**Screening crystals that contain indium for their transverse speed of sound**

This section describes a search among 8 crystals that contain indium for a transverse speed of sound of 2.98 km/s, allowing 0.06 km/s. Candidates are calculated one at a time with PET-OMat-S in UPET 0.3.1.

The table below lists the mean nearest-neighbour distance of each candidate, as known from earlier calculations.

```
candidate,structure,mean nearest-neighbour distance (Å)
In2Ni2Bi,P3m1,2.68
Al4InSb5,R3m,2.71
MgIn3Pt2,R3m,2.76
Sc4InN5,R-3m,2.27
AlGa2InSb4,Pmm2,2.72
Al3InNi4,Im-3m,2.56
Ga4InSb4P,R3m,2.65
InAuPd2,P4/mmm,2.86
```

Among crystals that contain indium, a larger mean nearest-neighbour distance mostly goes with a lower transverse speed of sound, as earlier results show. This tells us which candidates to try first.

Starting with Sc4InN5, we obtain a transverse speed of sound of 4.93 km/s. This is too high, so the next candidate should have a larger mean nearest-neighbour distance. We take Al3InNi4, with a mean nearest-neighbour distance of 2.56 Å, and obtain 2.97 km/s. The result agrees with the target within the tolerance, so the search ends with this crystal.